Biaxial strain in the (0001) plane as a means of setting the in-plane stress of HgPbO3 (R32)

Using VASP 6.6.1 with r2SCAN, we determine the biaxial strain in the (0001) plane at which the in-plane stress of HgPbO3 (R32) comes to 3.379 GPa, allowing a tolerance of 0.500 GPa. Runs are limited to -2, -1, +1 and +2 %, and no intermediate settings are available.

The first run, at +1 %, gives 2.310 GPa.

So far the value is too low. It is known that more stretching needs more tensile stress. The search therefore moves to +2 %, which gives 4.567 GPa.

None of the available settings gives a result within the tolerance of the target value. The target, 3.379 GPa, lies between the results for +1 % and +2 %, which are adjacent settings. The closest result is 2.310 GPa, for +1 %, and a straight line between the two results meets the target at about +1.5 %.